## Finding the strain along [010] under uniaxial stress that gives MnCuO2 (C2/m) the volume per atom we want

The question here is simple: which strain along [010] under uniaxial stress gives MnCuO2 (C2/m) a volume per atom of 11.263 Å³, to within 0.008 Å³? We answer it step by step with PBEsol calculations in VASP 6.6.1. We are limited to a fixed set of settings here, namely -1.5, -0.75, 0, +0.75 and +1.5 %, so no other values can be chosen.

Starting at 0 %, we obtain 11.316 Å³.

At the moment the value is too high. It helps to recall that stretching a crystal usually gives it more volume. Following this, we choose -1.5 %, and the result is 11.240 Å³.

If we draw a straight line through the last two results, it meets the target at roughly -1.05 %. We therefore run at -0.75 %, the closest available setting, and get 11.280 Å³.

No setting meets the tolerance. The target of 11.263 Å³ falls between the results for -1.5 % and -0.75 %, which are next to each other in the list of settings. Of these, -0.75 % comes closest, giving 11.280 Å³. Drawing a straight line between the two results suggests the target would be reached at roughly -1.07 %.